To find out at which biaxial strain in the (100) plane the density of Co5Cu2Ag (Pm) equals 8.950 g/cm³ to within 0.010 g/cm³, a series of PBE calculations was run in VASP. Only the settings -0.8, 0, +0.8 and +1.6 % were available for the runs.

Starting at 0 %, the calculation returns 9.110 g/cm³. It is known that stretching a crystal usually lowers its density. As the current value was too high, this pointed towards +1.6 %, and that run returned 8.955 g/cm³. Since this result lies within the tolerance, the search was complete after two runs.